Aim: find the biaxial strain in the (100) plane at which SrSnO3 (Imma) has a band gap of 1.98 eV (tolerance 0.03 eV). Method: PBEsol, run in VASP. Only -2, -1, 0, +1 and +2 % can be run, and nothing else is available.

Starting at +1 % gives 1.70 eV. Since the value is too low and one run cannot show the trend, a run at 0 % follows. It gives 1.86 eV.

Drawing a straight line through the last two points puts the target near −0.7 %. The closest setting on offer is −1 %. Result: 1.98 eV. This is close enough to 1.98 eV, so the search ends here, after three runs.

The table below gives every run, in the order carried out.

| strain (%) | band gap (eV) |
|---|---|
| 1 | 1.70 |
| 0 | 1.86 |
| −1 | 1.98 |